Adjusting pressure to obtain a given lattice parameter a for Al4CuPt (Cmmm)

The question taken up next concerns Al4CuPt (Cmmm): which pressure gives it a lattice parameter a of 5.615 Å, to within 0.005 Å? It is settled by calculations with PBEsol in VASP. Calculations are available at 0, 3, 6, 9 and 12 GPa and at no other settings.

We begin at 12 GPa, where the calculation yields 5.590 Å. So far the result is too low. It is known that pressure usually shortens the lattice parameters, and this points the search toward 6 GPa. The value there is 5.639 Å. According to a straight line through the two most recent results, the target lies at about 8.9 GPa. Since the nearest setting available is 9 GPa, the next run is made there and gives 5.613 Å. This lies within the tolerance of the target, and the search ends after three runs.